The target is an effective electron mass of 0.9 mₑ ± 0.1 mₑ. Among 9 crystals of space group I4/mmm, candidates are calculated one by one using r2SCAN (VASP).

For each candidate, the band gap is available from earlier calculations and is given in the table below.

```
candidate    band gap (eV)
Cs2SnBr4Cl2          1.994
NaAgSe               1.898
K5Sr2Bi3             0.430
NaAgS                2.196
Ba2SnO4              3.422
Ca4Sb2O              1.267
YAl4N5               1.171
Zr3HfO8              3.920
NaAgO                1.575
```

For crystals of space group I4/mmm, a larger effective electron mass is mostly found together with a larger band gap, according to earlier results. Candidates are chosen accordingly.

The first calculation, for YAl4N5, yields 0.3 mₑ. The result is too low. Next is a crystal with a larger band gap: Zr3HfO8, with 3.920 eV. It gives 0.9 mₑ. The crystal therefore matches the target of 0.9 mₑ within tolerance, after two runs.